Question: which of 11 crystals that contain tellurium has a density of 4.501 g/cm³, within 0.100 g/cm³? The density is calculated with r2SCAN in VASP, one candidate at a time. Known beforehand is the mean atomic mass of every candidate:

```
candidate            mean atomic mass (u)
ZnCd3TeSe3 (P3m1)                      96
NaBiTe2 (P3m1)                        122
LuSc7Te (P-6)                          69
Hg3PtTeSe3 (P4/mmm)                   145
Al3GaTe3Se (Immm)                      77
TeS3 (R-3c)                            56
Zn4Hg2TeSe5 (P3m1)                     99
Bi2SbTe3 (P-3m1)                      154
SnSb2Te2Se2 (R-3m)                    111
Ge5SnTeSe5 (P3m1)                      84
Mn2TeSe (P4/mmm)                       79
```

Since earlier results for crystals that contain tellurium mostly pair a higher mean atomic mass with a higher density, the search is guided by the mean atomic mass. ZnCd3TeSe3 is calculated first and gives 5.521 g/cm³. The value exceeds the target, so the choice moves to a lower mean atomic mass. Al3GaTe3Se (77 u) gives 5.319 g/cm³. To lower the result, the next crystal has a lower mean atomic mass: TeS3, 56 u, giving 4.302 g/cm³. The last two results give a linear estimate of about 60 u for the mean atomic mass. Among the rest, LuSc7Te (69 u) is nearest. It gives 4.563 g/cm³. With this result the target 4.501 g/cm³ is met, and this crystal is the answer.